The task here is to find the shear strain between [110] and [001] at which the minimum direct gap of KNbO3 (P4mm) comes to 2.758 eV, within 0.010 eV. We answer it by calculation with PBEsol in VASP. Calculations are available only at the following settings: 0, +1.8, +3.6 and +5.4 %.

A first calculation at 0 % yields 2.410 eV. A value that is too low at the very edge of the range leaves only one side to search. Of the settings on that side, +1.8 % comes next. It gives 2.763 eV. This lies within the tolerance of the target, so the search ends after two runs. Exactly 2.758 eV would lie, by interpolation between the runs, at about +1.77 %.